We now seek, among 14 crystals that contain barium, a crystal with a minimum direct gap of 0.919 eV, allowing 0.100 eV. The minimum direct gap is obtained with LDA in VASP for one candidate after another.

The table below lists the formation energy of each candidate, as known from earlier calculations.

| candidate | structure | formation energy (eV/atom) |
|---|---|---|
| BaCaZr2O6 | P4/mmm | -3.60 |
| Ba2ZrTiO6 | Pmm2 | -3.64 |
| Ba2ScGaO4F2 | I4/mmm | -3.37 |
| Ba3NaBiO6 | R-3c | -2.41 |
| BaSeS | Cc | -1.46 |
| BaCaTi2O6 | I-42m | -3.52 |
| BaSrPb2O6 | Imm2 | -2.10 |
| BaCaHf2O6 | P4/mmm | -3.72 |
| BaCdPF | P4/nmm | -1.96 |
| BaSr2Sn3O9 | P4/mmm | -2.62 |
| Ba3TiO5 | I4/mcm | -3.24 |
| BaCaTi2O6 | Pm | -3.52 |
| BaCaPt3O8 | R3m | -1.64 |
| BaSrZr2O6 | Fm-3m | -3.67 |

Earlier results for crystals that contain barium show that those with a higher formation energy mostly have a smaller minimum direct gap. This guides the choice of the next candidate. The first candidate is BaCaHf2O6, whose minimum direct gap comes out as 3.772 eV. Since the value is too high, the next candidate is BaCaPt3O8, with a higher formation energy of -1.64 eV/atom. Its result is 0.529 eV. Joining the last two results by a straight line, we expect the target at a formation energy of about -1.89 eV/atom. Among those left, BaCdPF (-1.96 eV/atom) is nearest and gives 0.965 eV. Its result lies within the tolerance of the target, so this is the crystal sought, found after three runs.